The task is to find the pressure at which Ga (Cmce) has a Drude plasma energy of 6.051 eV, allowing a deviation of 0.008 eV. To do so, we perform calculations with PBEsol in the unnamed plane-wave code. In the present case, a calculation can be run at 0, 5, 10 and 20 GPa only.

The first run, at 0 GPa, gives 6.103 eV. Since the first run sat at the edge of the available settings and its value was too high, the remaining settings all lie on one side. Of these, 5 GPa is tried next and gives 6.056 eV. The result meets the target of 6.051 eV within the tolerance, and no further runs are needed.